Task: find the biaxial strain in the (100) plane at which W2MoSi6 (C222) has a mean nearest-neighbour distance of 2.5858 Å (tolerance 0.0020 Å). Method: MACE-MPA-0, in MACE 0.3.16. Only the settings 0, +0.8, +1.6 and +2.4 % are available for calculation.

First result, at +1.6 %, is 2.5726 Å.

Result so far: too low. Known relation: stretching a crystal usually moves its atoms apart. Next setting accordingly: +2.4 %. Value: 2.5849 Å.

That meets the target of 2.5858 Å within the tolerance, so no further run is needed.